Which strain along [010] under uniaxial stress gives Ba2TiSnO6 (Amm2) a band gap of 2.182 eV? We accept results within 0.008 eV. The calculations use CP2K with PBE. We did not relax the structures again. They had been relaxed with PBEsol before. The available settings are -1.5, 0, +1.5 and +3 %. Runs at any other setting are not possible.

The first setting is 0 %. It gives 2.145 eV. The result is too low, and one run cannot tell us which way to move. At +3 % we get 2.026 eV. Fit a straight line to the last two points. It predicts the target at about -0.9 %. So we try -1.5 %, which gives 2.184 eV. The value matches 2.182 eV within the tolerance, and no further run is needed.